Here is how I found the strain along [100] under uniaxial stress at which LiCoF4 (P2_1/c) has a volume per atom of 11.857 Å³, to within 0.020 Å³. All runs were done with MACE-MPA-0 in MACE. The settings open to us are -2, -1, 0, +1 and +2 %, and no other values can be run.

The first run, at 0 %, gave 11.687 Å³. Since the value was too low and stretching a crystal usually gives it more volume, the sensible next step was +1 %. It gave 11.771 Å³. A linear estimate from the last two runs gives roughly +2.0 %, and since +2 % is the nearest available setting, I ran that and obtained 11.850 Å³. Since this lies within the tolerance, the search was complete after three runs.